Tuning the volume per atom of Mg2SeS (P-4m2) by strain along [100] under uniaxial stress

The aim was to find the strain along [100] under uniaxial stress at which Mg2SeS (P-4m2) has a volume per atom of 23.966 Å³, to within 0.020 Å³, using mBEEF calculations in VASP. Calculations are available only at -3, -2, -1 and 0 %, so the answer is limited to these settings.

We started at 0 %, which gives 24.282 Å³. The value so far is too high, and since stretching a crystal usually gives it more volume, the next run moved to -1 %, which gave 24.185 Å³. A straight line through the last two runs reaches the target at about -3.3 %. The nearest available setting is -3 %, which gives 23.979 Å³. This is within the tolerance, which ends the search after three runs.